**Pressure needed for a chosen density in ZrHfO4 (Pc)**

This search uses PBEsol in Quantum ESPRESSO to find out at which pressure the density of ZrHfO4 (Pc) comes to 8.84 g/cm³, within 0.04 g/cm³. Runs can be done only at 0, 4, 8, 12 and 16 GPa, and at no other settings.

First up is 0 GPa, giving 8.02 g/cm³. So far the result is too low, and pressure raises the density. That points to 4 GPa, and the run there gives 8.22 g/cm³. Drawing a straight line through the last two results puts the target near 16.4 GPa. We run the nearest available setting, 16 GPa, and get 8.85 g/cm³. Close enough to 8.84 g/cm³, so no further runs are needed.